Searching crystals that contain zirconium for a target minimum direct gap

We want to find, among 8 crystals that contain zirconium, one with a minimum direct gap of 0.6 eV give or take 0.1 eV. Each candidate is calculated in turn using VASP 6.6.1 with SCAN. Structure relaxation was done in an earlier step, using PBE+D3(BJ). Each candidate's mean atomic mass is available from the outset and is listed below.

| candidate | structure | mean atomic mass (u) |
|---|---|---|
| ZrI4 | P2/c | 119.8 |
| ZrHf2S6 | C2/m | 71.2 |
| ZrSeS | P-3m1 | 67.4 |
| ZrPtSe4 | P2/m | 100.4 |
| ZrNCl | R-3m | 46.9 |
| ZrSe2 | CdI2 type | 83.1 |
| ZrS2 | CdI2 type | 51.8 |
| Zr2BrN2Cl | R3m | 54.3 |

Previous results for crystals that contain zirconium show minimum direct gap mostly decreasing as mean atomic mass increases, so the candidates are chosen with that in mind. First up is ZrHf2S6. The calculation gives a minimum direct gap of 1.3 eV. Above target. Going to a higher mean atomic mass, we calculate ZrPtSe4 (100.4 u) and get 0.6 eV. That matches 0.6 eV within the tolerance, so this crystal is the one, found after two runs.